**Volume per atom of crystals that contain cadmium: search for a target value**

Which of 11 crystals that contain cadmium has a volume per atom of 9.86 Å³ within 0.70 Å³? Candidates are calculated one after the other with r2SCAN in VASP. The table below gives the mean atomic mass for each candidate.

```
candidate   structure  mean atomic mass (u)
Ba2CdN2        I4/mmm                  83.0
Cd4HgO5          I4/m                  73.0
ZnBeCdSe3        P3m1                  70.6
Cd8Se5S3          R3m                  86.9
KCdP           P4/nmm                  60.8
Zn3Cd2SeS4        R3m                  62.8
Zn2CdTe3       C222_1                 104.3
Cs2Cd2I5Br     I4/mmm                 120.5
Cd5CuO6          P31m                  60.1
CdSiO3            R32                  37.7
CdCu2          I4/mmm                  79.8
```

The selection uses a trend from earlier results for crystals that contain cadmium: where the mean atomic mass is higher, the volume per atom is mostly larger. Zn3Cd2SeS4 is calculated first and gives 22.47 Å³. Too high. Moving to a lower mean atomic mass, the next run is CdSiO3 (mean atomic mass 37.7 u), with a result of 10.22 Å³. This crystal is the one sought, and the search ends.